**Finding the strain along [111] under uniaxial stress at which BeTe (zinc blende) reaches a target transverse strain**

Here the task is to tune the strain along [111] under uniaxial stress until the transverse strain of BeTe (zinc blende) is 0.09 %, within 0.02 %. The runs are done with PBEsol in Quantum ESPRESSO. In this exercise, calculations are limited to -1, -0.5, +0.5 and +1 %.

The first run, at +1 %, gives -0.17 %. At this point the result is too low, and a crystal that is stretched in one direction usually shrinks across it. The search therefore continues with -0.5 %, which yields 0.09 %. This is within the tolerance, so the search ends here.